Among 11 point defects in crystals that contain arsenic, one with a change in volume per atom of 0.62 %, within 0.10 %, is sought. The change in volume per atom is calculated for one candidate at a time at the r2SCAN level with VASP 6.6.1.

The following table lists the candidates together with their distance to the site's neighbours, taken from earlier calculations.

```
candidate      crystal structure                      defect  mean distance to neighbours (Å)
GaIn3As2P2                   R3m  Se-doped, cell of 32 atoms                             2.66
PdAs2                       Pa-3  Se-doped, cell of 24 atoms                             2.53
Ga4B2Sb3As3                 P3m1                      25% Sn                             2.94
InHgAsSe                     R3m  Cd-doped, cell of 28 atoms                             2.64
Al5GaSbAs3P2                  Cm                      10% Zn                             2.50
Al4As3P                      R3m   O-doped, cell of 32 atoms                             2.27
In5As2P2N                    R3m                      25% Se                             2.73
Ga3AgAs2Se2                P-4m2  Hg-doped, cell of 32 atoms                             2.71
AlIn4Sb4As                   R3m  Mg-doped, cell of 30 atoms                             2.77
Al3Ga3SbAs3P2               P31m  Sn-doped, cell of 36 atoms                             2.66
MgSnAs2                    I-42d  Al-doped, cell of 32 atoms                             2.49
```

In previous results for point defects in crystals that contain arsenic, the distance to the site's neighbours and the change in volume per atom tend to rise together, so a larger distance to the site's neighbours is taken to indicate a larger change in volume per atom when candidates are selected.

The first candidate, Ga4B2Sb3As3 with 25% Sn, yields a change in volume per atom of 4.55 %. A smaller distance to the site's neighbours is sought next because the value is too high, and Se-doped PdAs2, with a distance to the site's neighbours of 2.53 Å, gives 0.60 %. With this value, the target of 0.62 % is reached, and this crystal was taken as the answer after two runs.